# Which biaxial strain in the (001) plane gives SnSiO4 (Cmmm) the wanted density

For SnSiO4 (Cmmm), we look for the biaxial strain in the (001) plane at which the density equals 5.730 g/cm³ to within 0.008 g/cm³. Each run uses rigid-ion Morse in LAMMPS. Calculations can be done at -0.75, 0, +0.75 and +1.5 % only, which sets the resolution of the answer.

At 0 %, the first result is 5.787 g/cm³.

The value so far is too high. Since stretching a crystal usually lowers its density, the next run moves to +0.75 %. It gives 5.733 g/cm³.

With this, the target is met and the search is complete.